Worked exercise: screening point defects in crystals that contain yttrium for a given defect formation energy

The exercise asked which of 12 point defects in crystals that contain yttrium had a defect formation energy of 13.951 eV, within 0.400 eV. The defect formation energy was calculated with r2SCAN+rVV10 in the unnamed code, one candidate at a time. Before the search, we gathered the maximum shift of a host atom of each candidate from earlier calculations:

```
candidate  crystal structure                                                    defect  max. shift of a host atom (Å)
Y2ScAlO6                  R3  O vacancy (next to 1 Al, 1 Sc and 2 Y), cell of 39 atoms                            0.1
Y2Mn2O7                Fd-3m                               Y vacancy, cell of 43 atoms                            0.2
Y3Sc4InN8               Pmmm        N vacancy (next to 4 Sc and 2 Y), cell of 31 atoms                            0.1
YNbO4                   C2/c                 O vacancy (3-fold site), cell of 23 atoms                            0.2
YPtBi           half-Heusler                        Pt-on-Y antisite, cell of 24 atoms                            0.1
YTaO4                   P2/c                 O vacancy (4-fold site), cell of 23 atoms                            0.1
La3YO6                  P3m1                La vacancy (site 1 of 3), cell of 39 atoms                            1.3
YIr2Si2               I4/mmm                               Y vacancy, cell of 24 atoms                            0.0
Y2CS                    R-3m                               Y vacancy, cell of 27 atoms                            0.2
LaY3O6                  P3m1                 Y vacancy (site 2 of 3), cell of 29 atoms                            0.6
Y3Sc4N7                 C2/m                 Y vacancy (site 2 of 2), cell of 41 atoms                            0.2
YScInN3                 I4mm  N vacancy (next to 1 In, 4 Sc and 1 Y), cell of 29 atoms                            0.4
```

Among point defects in crystals that contain yttrium, earlier results showed that the defect formation energy was mostly higher where the maximum shift of a host atom was larger. The search followed this trend.

1. The search started with the Y vacancy in YIr2Si2. Its defect formation energy was 4.701 eV.
2. The last value fell short of the target, so the Y vacancy in LaY3O6, with its larger maximum shift of a host atom of 0.6 Å, was calculated next, giving 14.325 eV.

The value was close enough to 13.951 eV, and the search stopped with this crystal.